MACE-MPA-0 calculations in MACE are used to find at which biaxial strain in the (001) plane the density of Ga2AsN (Cm) equals 5.439 g/cm³, within 0.006 g/cm³. Calculations can be carried out only at the following settings: -1, -0.5, 0, +0.5 and +1 %.

A first run at +0.5 % yields 5.468 g/cm³.

Physically, stretching a crystal usually lowers its density. The value so far being too high, the next run uses +1 % and produces 5.441 g/cm³. This is within the tolerance of the target, and the search ends.